Using GPAW with PBEsol, we search for the biaxial strain in its plane that gives AlPd4RuI2 (single layer) a density of states near the Fermi level of 0.95 states/eV per atom, accepting any result within 0.01 states/eV per atom of this value. The geometries entering the calculations had been obtained earlier by relaxation with PBE. The setup permits computations at 0, +1, +2 and +3 %, and no further settings are included in the series.

A first calculation at 0 % gives a value of 0.88 states/eV per atom. With the first run placed at the outermost setting and its result below the target, every remaining candidate lies on one side. The next step is +2 %, and it gives 0.95 states/eV per atom. With this value inside the tolerance, the search is complete after two runs.